Finding the biaxial strain in the (111) plane that gives AlN (rock salt) the volume per atom we want

Our task is to find the biaxial strain in the (111) plane at which AlN (rock salt) has a volume per atom of 8.23 Å³, within 0.02 Å³. We shall do this by running PET-MAD-S 1.6 calculations in UPET 0.3.1. Each calculation has to use one of the settings listed here: -1.6, -0.8, 0, +0.8 and +1.6 %.

We begin at -1.6 %, which gives 7.99 Å³. At the moment the value is too low. It helps to recall that stretching a crystal usually gives it more volume. Following this, we choose -0.8 %, and the result is 8.11 Å³.

Fitting a straight line to the last two runs puts the target at about 0.00 %. Running at the nearest available setting, 0 %, we obtain 8.24 Å³. The result is close enough to the target value of 8.23 Å³, so no further runs are needed.